## Finding a desired Young's modulus among crystals that contain zinc

This search covers 12 crystals that contain zinc. We seek a Young's modulus of 85.69 GPa within 1.00 GPa. Each candidate is calculated in turn with PET-MAD-S 1.6 in UPET. Earlier calculations provide the following values of volume per atom.

\begin{tabular}{lr}
\hline
candidate & volume per atom (Å³) \\
\hline
Zn6Sb3As (R-3m) & 23.45 \\
MgZn2Hg3S6 (P3m1) & 23.26 \\
MgZn3Cd2Hg2Se8 (Cm) & 26.29 \\
ZnHgSeS (R3m) & 24.35 \\
ZnTlF3 (cubic perovskite) & 13.96 \\
YZn (CsCl type) & 22.72 \\
Zn2TeSe (P3m1) & 25.63 \\
ZnCu2SiS4 (I-4) & 17.94 \\
ZnHgSeS (P3m1) & 24.31 \\
MgZnHF3 (Cmcm) & 10.72 \\
Zn2CdHgS4 (P3m1) & 22.54 \\
Zn4Te3Se (I-42m) & 26.97 \\
\hline
\end{tabular}

The choice follows a trend from earlier results for crystals that contain zinc: where the volume per atom is larger, the Young's modulus is mostly lower. First, ZnCu2SiS4: the Young's modulus is 86.75 GPa. Too high, so a crystal with a larger volume per atom is tried: YZn, at 22.72 Å³, which gives 85.58 GPa. This is the crystal sought. In total, two runs were made.